The search varies the strain along [001] under uniaxial stress until the volume per atom of ZrHfO4 (Cmmm) matches 12.569 Å³ within 0.007 Å³, using PBEsol in VASP 6.6.1. Runs are possible at -1.6, -0.8, 0, +0.8 and +1.6 % only.

A first run at 0 % returns 12.535 Å³. The value so far is too low. Since stretching a crystal usually gives it more volume, the search moves to +0.8 %, which gives 12.568 Å³. The value falls within the tolerance of the target, which ends the search.